## Using strain along [11-20] under uniaxial stress to adjust the density of SiC (P3m1)

Our task is to find the strain along [11-20] under uniaxial stress that brings the density of SiC (P3m1) to 3.173 g/cm³, within 0.007 g/cm³. Each trial is a calculation with HSE06, run in the unnamed plane-wave code. Not every setting can be computed. The runs are limited to -3, -1.5, 0, +1.5 and +3 %.

Our first run is at 0 %. It yields 3.238 g/cm³. Here the result is too high. Since stretching a crystal usually lowers its density, we can tell where to look rather than guess. The next run uses +3 %, and it yields 3.172 g/cm³. That value is near enough to the target, so we stop after two runs.